Problem: which of 12 crystals of space group Imm2 has a Debye temperature of 282 K, within 10 K? The Debye temperature is calculated with PET-OMat-S in UPET 0.3.1, one candidate at a time.

For each candidate, earlier calculations provide the mean nearest-neighbour distance:

```
candidate   mean nearest-neighbour distance (Å)
VZnNi                                     2.552
CuGe2Te2Se                                2.548
Ga5As4N                                   2.289
Mg5TeSe3S                                 2.591
Ga2InAs3                                  2.519
GaIn2SbP2                                 2.504
ZrHf2CN2                                  2.274
In3SbAs2                                  2.710
Hf2SiPbO8                                 1.934
Al3AsP2                                   2.398
Hf2VCN2                                   2.182
Ta2SeC                                    2.375
```

For crystals of space group Imm2, earlier results suggest that a larger mean nearest-neighbour distance mostly comes with a lower Debye temperature. The candidates are picked with this in mind.

For Hf2SiPbO8, the first candidate, the calculation gives 439 K.

That is too high, so a crystal with a larger mean nearest-neighbour distance comes next: Hf2VCN2, with a mean nearest-neighbour distance of 2.182 Å. It gives 540 K.

This is a step in the wrong direction: Hf2VCN2 does not follow the rule of thumb, showing that mean nearest-neighbour distance is not the only factor. The search continues. Since the value is too high, the search moves to a larger mean nearest-neighbour distance. The choice is Mg5TeSe3S (2.591 Å), which gives 245 K.

The straight line through the last two points meets the target at a mean nearest-neighbour distance near 2.540 Å. The candidate closest to this is CuGe2Te2Se (2.548 Å): 184 K.

Contrary to expectation, the value for CuGe2Te2Se lies further from the target. Clearly more than mean nearest-neighbour distance matters, so the search goes on. Since the value is too low, the search moves to a smaller mean nearest-neighbour distance. The choice is Ta2SeC (2.375 Å), which gives 423 K.

Next comes GaIn2SbP2, whose mean nearest-neighbour distance of 2.504 Å is nearest to 2.477 Å, where a straight line through the last two results reaches the target. It gives 276 K.

This is the crystal that was looked for, so the search ends here.